We look for the biaxial strain in the (0001) plane at which AlInAsP (R3m) has a density of 4.194 g/cm³, within 0.005 g/cm³. The runs use SevenNet-l3i5 in SevenNet 0.13.0. The set of settings for which results can be obtained is limited to -1.5, -1, -0.5 and 0 %.

First run: 0 %, result 4.160 g/cm³.

The value so far is too low. Since stretching a crystal usually lowers its density, the next run uses -0.5 %. It gives 4.191 g/cm³. This meets the target 4.194 g/cm³ within the tolerance. The search ends, having taken two runs.